For GaInSbAs (P3m1), we look for the biaxial strain in the (0001) plane at which the volume per atom comes to 30.20 Å³, allowing a deviation of 0.05 Å³. Each run uses PBE in VASP. Calculations are available only at the following settings: -0.75, 0, +0.75 and +1.5 %.

A first calculation at 0 % returns 29.89 Å³. Recall that stretching a crystal usually gives it more volume. The value so far being too low, the next run takes +0.75 %, and the result is 30.23 Å³. Since this result is within the tolerance of the target, no further run is needed.